The mean nearest-neighbour distance of Nb3V3Sn2 (R32) depends on the biaxial strain in the (0001) plane, and WC runs in SIESTA are used to find where it reaches 2.6371 Å, within 0.0010 Å. Only the settings -0.8, 0, +0.8 and +1.6 % are supported for runs.

The first run, at 0 %, gives 2.6308 Å. The current value is too low. Since stretching a crystal usually moves its atoms apart, the next run uses +0.8 %, which gives 2.6376 Å. That lies within the tolerance, which ends the search.